## Screening crystals that contain vanadium for a target maximum zone-centre phonon frequency without LO shift

We are given 12 crystals that contain vanadium and need one with a maximum zone-centre phonon frequency without LO shift of 214 cm⁻¹, to within 10 cm⁻¹. Candidates are calculated one by one using MACE-MPA-0 in MACE. Before starting, we collect the volume per atom of each candidate from earlier calculations in a table.

```
candidate	volume per atom (Å³)
Hf3VN4 (Pmmm)	11.1
V6PdSi (Pm-3)	13.2
VMn2Tl (Heusler)	15.3
HfVN2 (P4/mmm)	10.5
VCrCN (P4/mmm)	8.4
Hf3VCN3 (Amm2)	11.2
VIrRuGe (P4mm)	13.8
VWAs2 (P-3m1)	15.5
VCoGe (P6_3/mmc)	12.4
VO2 (I4_1/amd)	11.6
VCo2NiSi2 (P2_1/m)	11.5
V4GeSnC4 (P3m1)	13.4
```

Earlier results for crystals that contain vanadium show that those with a larger volume per atom mostly have a lower maximum zone-centre phonon frequency without LO shift. This guides the choice of the next candidate.

We begin with VCo2NiSi2 and obtain 388 cm⁻¹. To bring the result down, the search picks a crystal with a larger volume per atom: VIrRuGe (13.8 Å³). It gives 212 cm⁻¹. Since this crystal meets the target, the search is complete after two runs.